The question addressed here was at which shear strain between [110] and [001] the minimum direct gap of BaZrO3 (cubic perovskite) would equal 3.091 eV to within 0.010 eV. It was answered with PBEsol calculations in VASP. The grid of settings comprised 0, +1.5, +3 and +4.5 % only.

A first calculation was made at 0 % and gave 3.350 eV. The starting run was made at the end of the available range, and its value was too high. Only settings on one side were left, and +1.5 % was tried next. It gave 3.270 eV. The straight line through the previous two runs crossed the target at about +4.9 %. At +4.5 %, the setting nearest to this, the value was 3.092 eV. With this result inside the tolerance, the search ended.

In the order of execution, the runs described in this section were as follows.

\begin{tabular}{lr}
\hline
strain (\%) & minimum direct gap (eV) \\
\hline
0 & 3.350 \\
1.5 & 3.270 \\
4.5 & 3.092 \\
\hline
\end{tabular}